## Finding the pressure that gives MnS (NiAs type) a desired maximum atomic spin moment

Calculations with PBE in VASP are used to determine the pressure at which MnS (NiAs type) reaches a maximum atomic spin moment of 2.83 μB, allowing a deviation of 0.09 μB. Calculations are available only at 0, 5, 10, 15 and 20 GPa, so the answer can be given only in terms of these settings.

The first setting tried is 0 GPa, which gives 3.94 μB. The opening run used a setting at the limit of the range, and its value turned out to be too high. This left only one side of the range open, so the search moved on to 5 GPa, where the value was 3.52 μB. Drawing a straight line through the two most recent runs places the target at roughly 13.2 GPa, so the next run is made at the nearest available setting, 15 GPa, and gives 2.42 μB. From a straight line through the last two results, the target should be reached at about 11.3 GPa, and the run at the nearest available setting, 10 GPa, yields 2.78 μB. Since this agrees with the target of 2.83 μB within the tolerance, no further runs are needed.